Locating the pressure at which ZrN (rock salt) reaches a set electron mean free path at 300 K

For ZrN (rock salt), which pressure brings the electron mean free path at 300 K to 4.76 nm, within 0.06 nm? Each trial is an r2SCAN calculation in the unnamed plane-wave code. The available settings are 0, 4, 8 and 16 GPa. There are no runs at any other setting.

At 16 GPa, the result is 5.90 nm. We started at one end of the settings and landed too high. So the search continues on the only side left, with 8 GPa, giving 5.34 nm. A straight line through the last two runs reaches the target at about −0.3 GPa. The nearest available setting is 0 GPa, which gives 4.75 nm. This lies within the tolerance of the target, and the search is done.